Goal: the biaxial strain in the (110) plane at which the volume per atom of B2AsN (P-4m2) reaches 9.429 Å³, within 0.010 Å³. Calculations with GFN1-xTB in tblite 0.8.0 answer this. Only the settings -1, -0.5, 0, +0.5 and +1 % are available for runs.

Run 1 at 0 % gives 9.563 Å³. The value so far is too high. Since stretching a crystal usually gives it more volume, the next run used −1 %, which gave 9.435 Å³. This is within tolerance of the target, so the search ends.